The question here is at which strain along [001] under uniaxial stress the mean nearest-neighbour distance of HfTiSi4 (F222) reaches 2.6172 Å, within 0.0020 Å. We answer it with MACE-MPA-0 calculations in MACE. The set of settings that can be run is fixed to -1, 0, +1 and +2 %.

To begin, we calculate at 0 %. The result is 2.6012 Å. The current result is too low. It is known that stretching a crystal usually moves its atoms apart, so the search continues with +2 %. This gives 2.6317 Å. A linear estimate from the last two runs suggests +1.0 %. The nearest setting on offer is +1 %, and it gives 2.6184 Å. This meets the target within the tolerance. The search took three runs in total.

All runs are summarised in the following table, kept in the order in which they ran.

```
strain (%),mean nearest-neighbour distance (Å)
0,2.6012
2,2.6317
1,2.6184
```